**Tuning the volume per atom of TiSi2C3 (P3m1) by biaxial strain in the (0001) plane**

At which biaxial strain in the (0001) plane does TiSi2C3 (P3m1) have a volume per atom of 11.2 Å³, within 0.1 Å³? To be answered by PET-OMat-S calculations in UPET 0.3.1. Runs are available only at -4.5, -3, -1.5 and 0 %.

First run at 0 % gives 11.4 Å³. The result is too high, and stretching a crystal usually gives it more volume. That points to -3 %, which was run next and gives 10.9 Å³. From a linear fit to the last two runs, target near -1.2 %. Closest setting -1.5 % gives 11.2 Å³. That meets the tolerance. No further runs needed.

Summary of all runs above, oldest first:

```
strain (%)  volume per atom (Å³)
0                           11.4
-3                          10.9
-1.5                        11.2
```